### Target Grüneisen parameter within crystals of space group R3m that contain sulfur

Looking for a Grüneisen parameter of 1.55 within 0.04 among 10 crystals of space group R3m that contain sulfur, calculating one candidate at a time with PET-OMAD-S in UPET 0.3.1. Each candidate's shear modulus is known from previous calculations and listed below.

| candidate | shear modulus (GPa) |
|---|---|
| BeHgS2 | 29.99 |
| Zn2TeS | 25.29 |
| GeSnSeS | 25.87 |
| SnPbSeS | 24.40 |
| ZnCdSeS | 21.91 |
| MgCdS2 | 16.90 |
| NiS | 62.64 |
| CdZnS2 | 23.78 |
| MgHgS2 | 15.23 |
| ZnBeS2 | 44.05 |

In earlier results for crystals of space group R3m that contain sulfur, those with a higher shear modulus mostly showed a larger Grüneisen parameter. So we lean on the shear modulus when choosing.

1. The first run is ZnBeS2, giving 0.78.
2. That falls short. Trying a higher shear modulus with NiS (62.64 GPa) gives 1.58.

That matches 1.55 within the tolerance, so this is our crystal.